For Sb2TeSe2 (R-3m), the pressure was sought at which the volume per atom equalled 26.69 Å³ to within 0.06 Å³. All runs used MACE-MPA-0+D3(BJ) in MACE. The calculations could be set up at 0, 0.5, 1 and 2 GPa and at no other settings.

The search started at 0.5 GPa, which gave 27.53 Å³. The last result was too high. The next setting, 1 GPa, was chosen on the side indicated by the fact that pressure lowers the volume per atom. It gave 27.23 Å³. A straight line through the last two runs reached the target at about 1.90 GPa. The nearest available setting was 2 GPa, which gave 26.68 Å³. This was within the tolerance, and the search ended after three runs.